Candidates are calculated one after another until one has an effective electron mass of 0.394 mₑ, within 0.010 mₑ. The pool holds 13 crystals that contain indium. The method is rev-vdW-DF2 in VASP. The following table shows the band gap for each candidate. The values come from earlier calculations.

```
candidate	structure	band gap (eV)
In4Sb4SeS3	Cm	0.74
Al3InB2N6	Cm	1.00
InBN2	Pmma	0.30
Ga2InSe3	Cm	0.35
AlInTeSe	P3m1	0.34
TaInPb2O6	Pmm2	2.55
AlIn7Se8	Cm	0.38
Ga7InSe7S	P3m1	0.63
AlInTe2	P-6m2	0.53
InBr	Cmcm	1.12
Ga3In5S8	Cm	0.77
In4Se3S	Cm	0.30
In2TeSe	C2/m	0.41
```

The choice of candidate follows a rule for crystals that contain indium. In earlier results, a larger band gap mostly came with a larger effective electron mass. The first candidate is AlIn7Se8. Its effective electron mass comes out as 0.077 mₑ. A result that is too low calls for a larger band gap. The candidate InBr has 1.12 eV. It yields 0.221 mₑ. This is below the target. The next candidate should have a larger band gap. The choice is TaInPb2O6 (2.55 eV), which gives 0.390 mₑ. This is the crystal sought. The search stops after three runs.